Goal: a lattice parameter b of 3.8665 Å for FePd3 (Pmmm), within 0.0040 Å, by choice of share of Pd replaced by Pt. The runs are done with PBE in VASP. The choice of settings is limited to 0, 33.3, 50, 83.3 and 100 %.

We start at 50 % and obtain 3.8352 Å. Too low, but a single point does not tell the direction. The second run, at 33.3 %, gives 3.8149 Å.

The linear estimate from the last two runs is about 76 %. We use the closest setting, 83.3 %, and get 3.8667 Å. This meets the target of 3.8665 Å within the tolerance, and the search stops.